Calculations with r2SCAN in GPAW 26.7.0 were used to find at which biaxial strain in the (110) plane the volume per atom of BAs (zinc blende) came to 14.01 Å³, within 0.04 Å³. The settings open to the runs were limited to -1.2, 0, +1.2 and +2.4 %.

The first run, at 0 %, gave 13.69 Å³. The value so far was too low. Since stretching a crystal usually gives it more volume, the next run used +1.2 %, which gave 13.98 Å³. The result matched the target of 14.01 Å³ within the tolerance, and no further runs were made.